Which of 10 crystals that contain zinc has a Debye temperature of 336.21 K, within 8.00 K? Debye temperature is calculated for one candidate at a time with SevenNet-0 in SevenNet. The candidates and their known mean atomic mass:

```
candidate    structure  mean atomic mass (u)
ZrZnO3             R-3                 40.92
CaZn2O3         I4/mmm                 36.47
Zn2SnF6          P-62m                 40.38
ZnCuO2           P-4m2                 40.23
MgZn3Cd2O6          R3                 45.10
NaZn2TlF6         Pmm2                 47.21
Zn2SeS           P-4m2                 60.45
MgZnSiGeO6          R3                 28.64
TiZn3       Cu3Au type                 61.00
ZnCd4HgS6           Cm                 75.66
```

Among crystals that contain zinc, a higher mean atomic mass has mostly gone with a lower Debye temperature in earlier results, and the search uses this.

Candidate 1: NaZn2TlF6, result 296.35 K. Too low. Next candidate with a lower mean atomic mass: ZrZnO3 (40.92 u), result 333.14 K. The crystal sought has been found, after two runs.